The question was at which strain along [110] under uniaxial stress the band gap of Al3InN4 (Pm-3m) reached 1.953 eV, within 0.007 eV. We answered it with LDA calculations in VASP. The available settings were -3, -2, -1 and 0 %. No others could be used.

First we tried -3 %. That gave 1.809 eV.

The first run sat at the edge of the available settings, and its value came out too low. That left one side to search. -1 % came next and gave 1.908 eV.

From the last two runs, a straight line gave about -0.1 %. We took 0 %, the closest available. It gave 1.956 eV.

That fell within the tolerance. No further run was needed.

All runs described above are collected here, in the order in which they were done.

```
strain (%)  band gap (eV)
-3                  1.809
-1                  1.908
0                   1.956
```